The pressure is sought at which Al2B2AsN3 (Pmm2) has an effective electron mass of 0.492 mₑ within 0.020 mₑ. Each run is an mBJ calculation in VASP. The crystal structures were relaxed beforehand with rVV10. The accessible settings are limited to 0, 2, 4, 6 and 8 GPa.

First run: 0 GPa, with 0.624 mₑ. The first run used an extreme setting and gave a value that is too high, which leaves settings on one side only. The next is 4 GPa, giving 0.410 mₑ. By a straight line through the last two results, the target lies at about 2.5 GPa. Run at the nearest setting, 2 GPa: 0.493 mₑ. The target of 0.492 mₑ is met at 2 GPa with 0.493 mₑ, after three runs.